Out of 10 crystals of space group I-42m, which one has a band gap of 0.41 eV, within 0.10 eV? We calculate band gap one candidate at a time with PBEsol in GPAW. Before any of this, the crystal structures were relaxed using r2SCAN. We already have the mean atomic mass for every candidate, listed below.

```
candidate,mean atomic mass (u)
BeAl2SiP4,26.9
Cu2HgSbS4,72.2
Ti2InAgO6,41.4
BeAl2SiAs4,48.8
BeAl2SiN4,18.4
MgBe3O4,14.4
Cu2HgSiS4,60.5
Sc2CuAgS4,48.7
Cu3SbSe4,78.5
TiCdCu2Se4,75.4
```

Earlier results for crystals of space group I-42m show that those with a higher mean atomic mass mostly have a smaller band gap. We can use that to guide the choice.

We start with BeAl2SiP4, and its band gap comes out at 1.25 eV. Since the result is above the target, we pick Ti2InAgO6 with its higher mean atomic mass of 41.4 u. That gives 1.00 eV. A straight line through the last two results puts the target at a mean atomic mass of about 75.6 u. The closest remaining candidate is TiCdCu2Se4, at 75.4 u, and it gives 0.42 eV. This crystal fits, and the search ends after three runs.